Objective: find the biaxial strain in the (001) plane at which the density of SrTi2PbO6 (P4/mmm) reaches 6.60 g/cm³, within 0.01 g/cm³. Method: r2SCAN calculations in VASP 6.6.1. Calculations can be carried out for -0.75, 0, +0.75 and +1.5 % only, and at no other setting.

Run 1 at 0 %: 6.67 g/cm³. Stretching a crystal usually lowers its density. With the value too high, this points to +0.75 % as the next setting. Result: 6.61 g/cm³. This satisfies the tolerance, so no further runs are needed. Total: two runs.